### Following the lattice parameter a of ZnCdSe2 (P3m1) as the share of Cd replaced by Mg changes, up to the target value

The question here is at which share of Cd replaced by Mg the lattice parameter a of ZnCdSe2 (P3m1) reaches 4.1011 Å, within 0.0030 Å, and we answer it with PET-MAD-S 1.6 calculations in UPET. What we have to work with is a fixed set of settings, namely 0, 25, 50, 75 and 100 %.

First we try 0 %. That gives 4.1547 Å.

The first run lay at the limit of the available settings, and its value is too high. Of the settings left, 25 % is taken next. The result is 4.1397 Å.

Following a straight line through the last two results lands us near 89 %. Running at the closest setting, 100 %, we get 4.1029 Å.

That is close enough, and with three runs made the search is finished.